Finding the biaxial strain in the (001) plane at which HfGeO4 (P-42_1m) has the wanted band gap

The question for HfGeO4 (P-42_1m) is at which biaxial strain in the (001) plane its band gap reaches 4.96 eV, within 0.02 eV. We answer it with PBE0@PBE calculations in GPAW 26.7.0. We did not relax the structures with the same method. They had been relaxed with PBEsol before these calculations. The available settings are -1.2, 0, +1.2 and +2.4 %, and any answer must come from this list.

At 0 %, the starting point, the result is 5.12 eV. That is too high, and one run does not tell us which way to go, so we made a second run at +2.4 %. It gives 4.83 eV. Taking a straight line through the last two runs, we expect the target near +1.3 %. The run at +1.2 %, the nearest setting available, gives 4.97 eV. This lies close enough to the target value of 4.96 eV, so no further runs are needed.